### The thickness of a film with (10-10) faces at which CdSe (wurtzite) attains a given mean nearest-neighbour distance

The question is at which thickness of a film with (10-10) faces the mean nearest-neighbour distance of CdSe (wurtzite) reaches 2.6310 Å, within 0.0020 Å. Calculations with PBE in VASP provide the answer. Calculations are available only at 3.8, 7.6, 11.4 and 15.2 Å, so the search is confined to these settings.

The search begins at 15.2 Å, where the value is 2.6451 Å.

With the first run placed at one end of the range of settings and its result too high, the remaining candidates all lay on one side, and the following run, at 11.4 Å, gave 2.6319 Å.

At 11.4 Å, with 2.6319 Å, the target of 2.6310 Å is met after two runs in total.